### Searching among crystals that contain niobium for a target density of states near the Fermi level

Goal: find which of 11 crystals that contain niobium has a density of states near the Fermi level of 0.61 states/eV per atom, within 0.01 states/eV per atom. We calculate the density of states near the Fermi level one candidate at a time with PBE in Quantum ESPRESSO. For a start, here is the volume per atom of each candidate from earlier calculations.

| candidate | volume per atom (Å³) |
|---|---|
| TiNbSiGe (Pmmm) | 15.99 |
| TaNbMo3 (R3m) | 16.67 |
| ZrNbCN (R3m) | 11.78 |
| NbPbO3 (cubic perovskite) | 13.63 |
| NbWO4 (Cmmm) | 11.65 |
| Nb4PBr (P4mm) | 20.33 |
| Nb2SiC (P4/mmm) | 14.17 |
| NbPtIrMo5 (Pmm2) | 15.91 |
| HfTi2NbN4 (P2/m) | 10.45 |
| HfNbC2 (P4/mmm) | 11.87 |
| RbNaNbSe2 (P3m1) | 28.23 |

Among crystals that contain niobium, a larger volume per atom mostly goes with a higher density of states near the Fermi level in earlier results. We use that to guide the choice.

We started with Nb4PBr. Its density of states near the Fermi level comes out at 0.65 states/eV per atom. The last result is above the target, so the search moves to a smaller volume per atom. TiNbSiGe, with 15.99 Å³, gives 0.61 states/eV per atom. This one fits 0.61 states/eV per atom within the tolerance, so the search ends here after two runs.